Reaching a chosen density in GaInO3 (Cm) by adjusting strain along [010] under uniaxial stress

At which strain along [010] under uniaxial stress does the density of GaInO3 (Cm) reach 6.43 g/cm³, within 0.01 g/cm³? To answer this, calculations with PBEsol in the unnamed code are run at several settings. A run is possible at each of -2, -1, 0, +1 and +2 %, and these are the only settings we can use.

The first run, at 0 %, gives 6.46 g/cm³. The result up to this point is too high. It is known that stretching a crystal usually lowers its density, so the setting has to be shifted accordingly, and with +2 % the calculation gives 6.40 g/cm³. The linear estimate based on the two most recent runs is about +1.0 %. Since +1 % is the nearest setting available, we calculate there and find 6.43 g/cm³. That is within the tolerance around the target of 6.43 g/cm³, which brings the search to an end.